The task is to find the biaxial strain in the (001) plane at which HfNi4Sn (F-43m) has a density of 10.86 g/cm³, within 0.02 g/cm³. Calculations with r2SCAN in VASP provide the answer. Only the settings -2, -1, 0, +1 and +2 % are available for runs.

Run one uses −1 % and returns 11.16 g/cm³. The current value is too high. From physics we know that stretching a crystal usually lowers its density, so +1 % is the sensible next choice. It yields 10.96 g/cm³. Drawing a straight line through the last two results puts the target near +2.0 %. The run at +2 %, the nearest setting, gives 10.86 g/cm³. With this result the search is complete.